The pressure is varied until the lattice parameter a of Zn2TeS (P3m1) equals 3.989 Å to within 0.002 Å. Each run is a calculation with LDA in SIESTA. Runs can be carried out at 0, 0.5, 1 and 2 GPa only.

Starting at 0.5 GPa, the value obtained is 3.979 Å. At this stage the result is too low. It is known that pressure usually shortens the lattice parameters. The search therefore moves to 0 GPa, where the calculated value is 3.989 Å. As this lies within the tolerance, the search terminates here.